**Selection from crystals that contain boron by band gap**

It was to be found which of 9 crystals that contain boron reaches a band gap of 1.99 eV, within 0.10 eV. For this, the candidates were calculated one at a time with PBE0, using PySCF. Before these calculations, the structures were relaxed with PBE. The mean atomic mass is already known for every candidate and is listed below:

<table>
<tr><th>candidate</th><th>mean atomic mass (u)</th></tr>
<tr><td>InB3N4 (P-43m)</td><td>25</td></tr>
<tr><td>GaB3P4 (P-43m)</td><td>28</td></tr>
<tr><td>BN (zinc blende)</td><td>12</td></tr>
<tr><td>BSb (zinc blende)</td><td>66</td></tr>
<tr><td>AlB3P4 (P-43m)</td><td>23</td></tr>
<tr><td>AlBSb2 (P-4m2)</td><td>70</td></tr>
<tr><td>InBN2 (P-4m2)</td><td>38</td></tr>
<tr><td>ScBN2 (P3m1)</td><td>21</td></tr>
<tr><td>InBN2 (P3m1)</td><td>38</td></tr>
</table>

The candidates were chosen with the help of earlier results for crystals that contain boron, in which a higher mean atomic mass mostly goes together with a smaller band gap. The first candidate taken was AlB3P4, and its band gap came out as 2.59 eV. Too high a result was obtained, and the next candidate, GaB3P4, was picked for its higher mean atomic mass of 28 u. Its result is 1.96 eV. With this value the target of 1.99 eV is reached within the tolerance, and this crystal was taken as the answer after two runs.